# Finding a crystal with a given minimum direct gap among crystals that contain tellurium

Task: among 12 crystals that contain tellurium, find one with a minimum direct gap of 0.870 eV, within 0.060 eV. Each candidate is calculated in turn with r2SCAN+D3(BJ) in VASP. Relaxation of the structures was done earlier, with PBE+D3(BJ).

The candidates and their known mean atomic mass are listed here.

\begin{tabular}{lr}
\hline
candidate & mean atomic mass (u) \\
\hline
Sb6Te6Se2S (Cm) & 112.41 \\
TeSe5 (C2) & 87.08 \\
BiSb3Te4Se2 (Pm) & 124.26 \\
Bi2Sb2Te5Se (R3m) & 137.85 \\
Bi3SbTe3Se3 (Pm) & 136.84 \\
Al2TeSe (R3m) & 65.13 \\
Ga3Te2Se (Cm) & 90.56 \\
ZnBeTeSe (Pmm2) & 70.24 \\
BiSbTe3 (R3m) & 142.71 \\
Na4SrTe2F2 (P4/mmm) & 52.53 \\
Al4Te2SeS (P3m1) & 59.27 \\
Ga4TeSe3 (P3m1) & 80.43 \\
\hline
\end{tabular}

Among crystals that contain tellurium, earlier results link mean atomic mass and minimum direct gap. A higher mean atomic mass mostly means a smaller minimum direct gap. We pick candidates on that basis. The first candidate is BiSbTe3. Its minimum direct gap comes out as 0.248 eV. Too low. Next is Sb6Te6Se2S, whose mean atomic mass is lower (112.41 u). The result is 0.388 eV. The value is too low. A lower mean atomic mass should help, so we try TeSe5 (87.08 u). It gives 0.569 eV. This is too low, so we need a lower mean atomic mass. ZnBeTeSe has 70.24 u. Its result is 1.831 eV. A straight line through the last two results puts the target at a mean atomic mass of about 83.06 u. Of those left, Ga4TeSe3 comes nearest, with 80.43 u. It gives 0.856 eV. The result meets 0.870 eV. This is the crystal we sought, found after five runs.